### Search among crystals of space group C2/m for a given formation energy

Of 11 crystals of space group C2/m, one is sought whose formation energy comes to −0.573 eV/atom, within 0.100 eV/atom. Each candidate is calculated in turn with WC in SIESTA. The mean nearest-neighbour distance of each candidate is known from earlier calculations and is listed below.

| candidate | mean nearest-neighbour distance (Å) |
|---|---|
| BiAs6 | 2.75 |
| MgTiO3 | 1.90 |
| W6C5 | 2.15 |
| ScAlIn2O6 | 1.97 |
| NaLiSc2O4 | 2.15 |
| Mo6C5 | 2.08 |
| Mg2SiGeO6 | 1.89 |
| Sr2MgB2Se6 | 2.24 |
| Li5In3O4 | 1.99 |
| TiPtSn2Se8 | 2.58 |
| ZrTi2N3 | 2.10 |

For crystals of space group C2/m, earlier results link a larger mean nearest-neighbour distance to a higher formation energy in most cases. The choice of the next candidate follows this trend.

The calculation for ZrTi2N3 comes first and yields −2.120 eV/atom. Too low, so the search moves to a larger mean nearest-neighbour distance. The choice is TiPtSn2Se8, with 2.58 Å, which gives −0.527 eV/atom. This crystal meets the target of −0.573 eV/atom within the tolerance and is the one that was looked for.